# Pressure as a control on the density of ZnPbTe2 (R-3m)

For ZnPbTe2 (R-3m), the goal is a density of 7.627 g/cm³ within 0.030 g/cm³, and the pressure that gives it is sought through PET-OMat-S calculations in UPET. Only the settings 0, 1, 2, 3 and 4 GPa were available for the runs.

At 0 GPa, the first run yields 7.472 g/cm³. The value so far is too low. Since pressure raises the density, the next setting is 1 GPa, which gives 7.630 g/cm³. Here the target of 7.627 g/cm³ is met within the tolerance, after two runs in total.